The target is a bulk modulus of 356.6 GPa for Ru (hcp), within 1.0 GPa. The setting to vary is the pressure. Each run uses PBEsol in Quantum ESPRESSO. We can run the calculation at 0, 1.5, 3 and 4.5 GPa only.

Start at 0 GPa. The result is 349.5 GPa. The first run sat at an end of the range. Its value was too low. So only the settings on one side are left. We try 3 GPa next and get 363.9 GPa. From the last two runs, a straight line puts the target at about 1.5 GPa. The nearest setting is 1.5 GPa. There we get 356.7 GPa. The result is close enough to 356.6 GPa. The search ends after three runs.